Which of these 12 films with (11-20) faces comes to a net spin moment per atom of 1.59 μB, within 0.05 μB? Each is calculated in turn with PBEsol using VASP.

The candidates and their mean nearest-neighbour distances, as found in earlier calculations, are these:

```
candidate        crystal structure                    film  mean nearest-neighbour distance (Å)
LiCrPBr(11-20)                P3m1                   5.3 Å                                 2.35
CoPdO2(11-20)                 R-3m                   4.2 Å                                 1.86
NaGdSeS(11-20)                 R3m                   6.1 Å                                 2.73
MnNiTe2(11-20)                R-3m                   7.6 Å                                 2.57
CoPtO2(11-20)                 R-3m                   5.6 Å                                 1.87
CoW(11-20)                 WC type                   5.4 Å                                 2.45
MnPdTe2(11-20)               P-3m1                   4.1 Å                                 2.63
Co3CuAg2(11-20)                  –  8 Å, Cu at the surface                                 2.37
MnSb(11-20)              NiAs type                   8.0 Å                                 2.65
FeMo2(11-20)             CdI2 type                   8.7 Å                                 2.58
CoAg(11-20)                   R-3m                   8.0 Å                                 2.47
MnAsO3(11-20)                  R3m                   5.5 Å                                 1.83
```

Earlier results for films with (11-20) faces show that those with a larger mean nearest-neighbour distance mostly have a larger net spin moment per atom. This guides the choice among the candidates.

We begin with LiCrPBr(11-20). Its net spin moment per atom comes out as 0.75 μB. To raise the result, we choose MnSb(11-20), whose mean nearest-neighbour distance of 2.65 Å is larger. The calculation gives 1.60 μB. That settles the search: this crystal is the one wanted.